A search of crystals of space group Pm for a given density

The density is to be calculated with PBEsol in VASP 6.6.1, one crystal at a time, until one of 11 crystals of space group Pm is found with a value of 7.141 g/cm³, within 0.200 g/cm³. The mean atomic mass of each candidate is already known and is listed below.

| candidate | mean atomic mass (u) |
|---|---|
| Zr3TiSi4 | 54 |
| VMnAs2Br2 | 69 |
| AlNiCu2Ag | 64 |
| Pd2Pt2SiGe3 | 106 |
| CoPd3Si2Ge2 | 72 |
| FeCo6Ni | 59 |
| ZrV3Si2Ge2 | 56 |
| Zr2SnPb3O9 | 71 |
| Co6Pd2Si7Ge | 52 |
| CoAg4PdSn2 | 104 |
| Ta5Pt3Si8 | 107 |

In earlier results for crystals of space group Pm, those with a higher mean atomic mass mostly also had a higher density. This trend is used to decide which candidate to try next. Candidate 1 is Ta5Pt3Si8, giving 11.937 g/cm³. Because the last result exceeds the target, FeCo6Ni is taken next for its lower mean atomic mass of 59 u. Its result is 9.273 g/cm³. Since the value is too high, the next crystal should have a lower mean atomic mass. The choice is Co6Pd2Si7Ge, at 52 u, and it yields 7.041 g/cm³. This value satisfies the tolerance, and the search among the crystals stops with this one.